# Identifying a crystal with a specified minimum direct gap among crystals of space group R3m

The minimum direct gap of 13 crystals of space group R3m is calculated one candidate after another with LDA in the unnamed code, until one is within 0.100 eV of 0.423 eV. Earlier calculations provide the volume per atom for all candidates, as listed below.

| candidate | volume per atom (Å³) |
|---|---|
| AlInCdO4 | 11.845 |
| RbLiTaNbO6 | 12.439 |
| BaSrTi2O6 | 11.866 |
| Lu3GaInN5 | 11.898 |
| BaSrZr2O6 | 14.040 |
| Al3InSb4 | 29.675 |
| Mg3Cd5Te6Se2 | 31.057 |
| BaSrHf2O6 | 13.753 |
| AgGaS2 | 18.016 |
| BaTiO3 | 12.275 |
| SiGe | 20.824 |
| ZnSnSe2 | 25.418 |
| ScInCdO4 | 13.200 |

Earlier results for crystals of space group R3m show that those with a larger volume per atom mostly have a smaller minimum direct gap. This was used to guide the choice.

The first candidate is Lu3GaInN5, with a minimum direct gap of 1.466 eV. The result is too high, so a crystal with a larger volume per atom is chosen next: SiGe, with 20.824 Å³. It gives 0.758 eV. A straight line through the last two results puts the target at a volume per atom of about 25.047 Å³. Of the crystals left, ZnSnSe2 comes nearest, at 25.418 Å³, and gives 0.485 eV. The search ends here, as this crystal fits the target. In total, three runs were made.